Using PET-OMAD-S+D3(BJ) in UPET, we search for the biaxial strain in the (11-20) plane that gives Mg6ZnO7 (R-3m) a mean nearest-neighbour distance of 2.0937 Å, within 0.0008 Å. At settings other than -0.5, 0, +0.5 and +1 %, no runs could be done.

Starting at +1 % gives a value of 2.0965 Å.

Up to this point the value was too high. It is known that stretching a crystal usually moves its atoms apart, so the search moved to 0 % and obtained 2.0907 Å.

A linear estimate based on the last two runs points to about +0.52 %. We therefore run at +0.5 %, the closest available setting, and obtain 2.0934 Å.

The result lies close enough to 2.0937 Å to count as a match, and the search stopped here.

The runs described so far are summarised below in the order in which they were made.

| strain (%) | mean nearest-neighbour distance (Å) |
|---|---|
| 1 | 2.0965 |
| 0 | 2.0907 |
| 0.5 | 2.0934 |